Setting the ionisation energy of Si3Ge (P3m1) through the thickness of a hydrogen-capped film with (11-20) faces

The task was to find, by calculation with PBEsol in GPAW, the thickness of a hydrogen-capped film with (11-20) faces at which Si3Ge (P3m1) has an ionisation energy of 4.7 eV within 0.1 eV. The structures used here come from an earlier relaxation with PBE, not with the method used for these values. Keep in mind that we can run it at 3.9, 7.8, 11.7 and 15.6 Å, and at no other setting.

I started at 3.9 Å, which gave 5.5 eV.

The first run was at one end of the available settings, and its result came out too high. That leaves only the settings on one side, so the next run used 7.8 Å, which gives 4.7 eV.

That meets the target within the tolerance, so there was no need to go further. In all, the search used two runs.